Screening crystals of space group Imm2 by mean nearest-neighbour distance

Which of 11 crystals of space group Imm2 has a mean nearest-neighbour distance of 2.7892 Å, to within 0.0400 Å? The mean nearest-neighbour distance is calculated with PBEsol in the unnamed code, one candidate at a time.

Below are the candidates and their already known mean atomic mass.

| candidate | mean atomic mass (u) |
|---|---|
| Ag4Au4Sn | 148.67 |
| ZnHgPbTe3 | 142.66 |
| CoNiRuSi6 | 43.02 |
| SiC | 20.05 |
| Al2Ga3Sb5 | 87.19 |
| TiSi2SnC2 | 41.13 |
| HfSiGeSnO8 | 43.83 |
| Al6CoNiRu | 42.29 |
| Al5As2P3 | 37.77 |
| Nb2CS | 57.47 |
| Ga2Se3 | 75.27 |

Earlier results suggest a rule for crystals of space group Imm2. Those with a higher mean atomic mass mostly show a larger mean nearest-neighbour distance, and the next candidate is picked accordingly.

For SiC, the first candidate, the mean nearest-neighbour distance is 1.8030 Å. Below the target, so the search moves to a higher mean atomic mass. Ag4Au4Sn, with 148.67 u, gives 2.8721 Å. A straight line through the last two results puts the target at a mean atomic mass of about 138.70 u. Of those left, ZnHgPbTe3 comes nearest (142.66 u) and gives 2.7853 Å. This crystal is the one sought. The search is complete after three runs.